Target electron affinity: a search among films with (11-20) faces

Candidates: 12 films with (11-20) faces. Wanted: an electron affinity of 4.44 eV, tolerance 0.06 eV. The electron affinity is computed candidate by candidate with PBEsol in VASP. For each candidate, the band gap is already known from earlier calculations. The values are:

| candidate | crystal structure | film | band gap (eV) |
|---|---|---|---|
| Ga2In2Sb3P(11-20) | – | 9 Å, P at the surface | 1.07 |
| ScAlN2(11-20) | R-3m | 9.1 Å | 0.83 |
| In5SbAs4(11-20) | R3m | 8.7 Å | 0.79 |
| Ga2AsP(11-20) | R3m | 9.8 Å | 0.74 |
| BeGeAsP(11-20) | R3m | 3.8 Å | 1.10 |
| Hg2AsI(11-20) | R3m | 9.0 Å | 1.28 |
| AlInCu2O4(11-20) | R-3m | 7.7 Å | 0.30 |
| LuYO3(11-20) | P3m1 | 5.4 Å | 2.30 |
| MgZnCd3Te5(11-20) | R3m | 6.8 Å | 1.70 |
| Al3InN4(11-20) | P3m1 | 6.4 Å | 1.50 |
| Al2AsP(11-20) | R3m | 17.7 Å | 0.90 |
| GaAlAs2(11-20) | P3m1 | 12.0 Å | 1.10 |

Known trend for films with (11-20) faces: as band gap rises, electron affinity mostly falls. The choice of candidates follows this.

First: Al3InN4(11-20). Result: 4.00 eV. The result is below the target. BeGeAsP(11-20) has a smaller band gap (1.10 eV) and is tried next. It gives 4.45 eV. This is the crystal the search was for. The search ends.